The aim is to find, among 14 crystals of space group P6_3/mmc, one with a density of 9.5 g/cm³ ± 0.5 g/cm³. Candidates are calculated one by one with PET-OMat-S in UPET. The mean atomic mass of each candidate is already known. It is listed below.

| candidate | mean atomic mass (u) |
|---|---|
| Au3Sn | 177.41 |
| Pt | 195.08 |
| LiNbO2 | 32.96 |
| LiErTa | 118.38 |
| MnCoSi | 47.32 |
| Ru3Mo | 99.79 |
| Li2MgPb | 61.35 |
| In2Bi | 146.21 |
| VPbSe3 | 99.01 |
| VCrN2 | 32.74 |
| PdPt2 | 165.53 |
| Cu3Pt2 | 116.16 |
| ZrRu2 | 97.79 |
| LuIn3C3 | 79.35 |

Earlier results for crystals of space group P6_3/mmc show that those with a higher mean atomic mass mostly have a higher density. This guides the choice. The search begins with Pt. The calculated density is 20.7 g/cm³. The value is above the target, so we pick a lower mean atomic mass. LuIn3C3 has 79.35 u and gives 8.1 g/cm³. A linear estimate from the last two results gives a mean atomic mass of about 92.21 u. The closest remaining candidate is ZrRu2 (97.79 u), which gives 9.8 g/cm³. That is within the tolerance, so this crystal is the one sought. The search took three runs.